## Setting the biaxial strain in the (001) plane for a given Drude plasma energy of LaC2 (I4/mmm)

It is to be determined at which biaxial strain in the (001) plane a Drude plasma energy of 5.751 eV ± 0.020 eV is obtained for LaC2 (I4/mmm). PBEsol calculations are run in the unnamed code for this. Only the settings -1, 0, +1 and +2 % can be used for the runs.

A starting run at 0 % yields 5.785 eV. This lies above the target. To see which way to go, a second run is made at +1 %, which gives 5.692 eV. Since no setting lies between 0 % and +1 %, and neither of their results is within the tolerance of the target, the search stops here. The target of 5.751 eV is bracketed by the two results. The closest result is 5.785 eV, at 0 %, and a straight-line estimate gives about +0.4 % for 5.751 eV.